### Picking a crystal from crystals of space group C2 by its band gap

I looked for a crystal among 12 crystals of space group C2 with a band gap of 2.68 eV, give or take 0.10 eV. Each candidate was calculated in turn with PBEsol in Quantum ESPRESSO. Before these calculations, the structures had been relaxed with PBE.

I had the mean atomic mass for every candidate beforehand. Here it is:

| candidate | mean atomic mass (u) |
|---|---|
| TiTa2Si4Ge2 | 74.2 |
| ScTaGa2Si2 | 70.3 |
| TaNbN2 | 75.5 |
| Si3GeO8 | 23.7 |
| BaNaAgSnSe4 | 87.8 |
| Si2SnO6 | 30.1 |
| ZrHfTi2Cr2N6 | 46.1 |
| ZrTa2Si4Ge2 | 79.0 |
| MgSi2SnO7 | 28.3 |
| Na4ZrCO6 | 24.3 |
| Na4IrRuO6 | 40.1 |
| Ta5O12 | 64.5 |

For crystals of space group C2, earlier results point to a pattern: a higher mean atomic mass usually comes with a smaller band gap. That is what I went by here. I started with TiTa2Si4Ge2, which gives 0.00 eV. Too low. I moved to Na4IrRuO6, whose mean atomic mass is lower at 40.1 u, and got 0.19 eV. That is too low, so next is a crystal with a lower mean atomic mass: Si3GeO8, with 23.7 u. It gives 4.64 eV. By a straight line through the two latest results, the target lies near a mean atomic mass of 30.9 u. So next is Si2SnO6, at 30.1 u: 3.19 eV. After four runs, the search ends without a match. Going by the results so far and the rule I used to pick candidates, the crystal I am after should have a mean atomic mass between 30.1 u and 40.1 u, but none of the untried candidates falls in that range. The closest I got was Si2SnO6, at 3.19 eV.